At what biaxial strain in the (001) plane does the birefringence of BiBrO (P4/nmm) reach -0.3783, within 0.0010? Calculations with PBE+D3(BJ) in VASP are used to answer this. The settings open to calculation are restricted to 0, +0.8, +1.6 and +2.4 %.

A first run at 0 % gives -0.3822. The search began at the end of the range. That first value was too low. So the remaining settings all lie on one side. Next comes +0.8 %, which gives -0.3777. That result lies within the tolerance, and the search is complete. An interpolation between the runs places the exact value of -0.3783 at about +0.693 %.